We next determine the thickness of a film with (110) faces that gives LiAgTe (half-Heusler) a mean nearest-neighbour distance of 2.7412 Å, within 0.0020 Å, through a series of PBEsol calculations in VASP. Runs are available at 4.6, 6.9, 9.2 and 11.5 Å and at no other settings.

A first run at 4.6 Å returns 2.7252 Å. Because the first run was already at a limit of the range and came out too low, the remaining choices all fall on one side. 9.2 Å was next in line and produced 2.7525 Å. Between 4.6 Å and 9.2 Å the result passes the target. A run at 6.9 Å, within that range, gives 2.7426 Å. This is within the tolerance of the target value, so the search ends here after three runs.